## Reaching a chosen mean nearest-neighbour distance in InPd (CsCl type) by adjusting biaxial strain in the (001) plane

We want to find the biaxial strain in the (001) plane at which InPd (CsCl type) attains a mean nearest-neighbour distance of 2.886 Å, to within 0.001 Å. This is done with a series of calculations using PBE in CP2K. The settings available for the runs are limited to 0, +1, +2 and +3 %.

The first run, at 0 %, gives 2.873 Å. The result up to this point is too low. It is known that stretching a crystal usually moves its atoms apart, so the setting has to be shifted accordingly, and with +1 % the calculation gives 2.879 Å. The linear estimate based on the two most recent runs is about +2.2 %. Since +2 % is the nearest setting available, we calculate there and find 2.886 Å. The result is close enough to the target value of 2.886 Å to fall within the tolerance, and the search is complete after three runs.